Setting the in-plane stress of NbWSi2Ge2 (C2/m) by adjustment of the biaxial strain in the (001) plane

To find the biaxial strain in the (001) plane that brings the in-plane stress of NbWSi2Ge2 (C2/m) to 6.049 GPa within 0.600 GPa, a series of r2SCAN calculations was run in VASP. Calculations are, however, available only at -1.6, -0.8, +0.8 and +1.6 %, so the answer must be drawn from these settings alone.

We begin at +0.8 %, which gives 3.184 GPa.

Because more stretching needs more tensile stress, a value that is too low indicates which side of the range to explore. The next run, at +1.6 %, yields 6.228 GPa.

The result lies within the tolerance, so no further runs are needed.